# Finding the pressure that gives Ni3Si (Cu3Au type) a chosen mean nearest-neighbour distance

Calculations with PBEsol in VASP 6.6.1 are used to find the pressure at which the mean nearest-neighbour distance of Ni3Si (Cu3Au type) comes to 2.439 Å, within 0.002 Å. Calculations can be run only at the settings 0, 2.5, 5 and 10 GPa, so the answer has to be taken from among these values.

A first run is made at 0 GPa. It gives 2.447 Å. Here the value is too high, and pressure usually brings the atoms closer together. This points to 2.5 GPa as the next setting, which yields 2.439 Å. Since this falls within the tolerance, the search is complete after two runs.